A target maximum zone-centre phonon frequency without LO shift among crystals that contain silver

Here there are 10 crystals that contain silver, and the goal is the one whose maximum zone-centre phonon frequency without LO shift comes to 336 cm⁻¹, within 10 cm⁻¹. Each candidate is calculated separately with PBE+D3(BJ), using the unnamed plane-wave code.

Here is the volume per atom for each candidate, taken from earlier calculations:

| candidate | structure | volume per atom (Å³) |
|---|---|---|
| Li3AgAuCl5 | Imm2 | 18.4 |
| AgRu3 | Cu3Au type | 14.3 |
| AgSbCl4 | P3m1 | 26.7 |
| AgSbBr4 | P3m1 | 31.1 |
| AgBiSbI | R3m | 30.2 |
| AgBiAsI | R3m | 27.5 |
| AgBiO2 | R-3m | 18.5 |
| GaAgSeS | P-6m2 | 23.4 |
| YAgI2F2 | R3m | 26.7 |
| Ga2Ag2TeSe3 | P3m1 | 27.1 |

Earlier results for crystals that contain silver show that a larger volume per atom mostly goes with a lower maximum zone-centre phonon frequency without LO shift, and we use that to pick the next candidate.

1. We start with AgBiSbI, and its maximum zone-centre phonon frequency without LO shift comes out as 151 cm⁻¹.
2. The value is too low. The next choice is therefore GaAgSeS, which has a smaller volume per atom of 23.4 Å³, and its result is 333 cm⁻¹.

So this is the crystal we were looking for.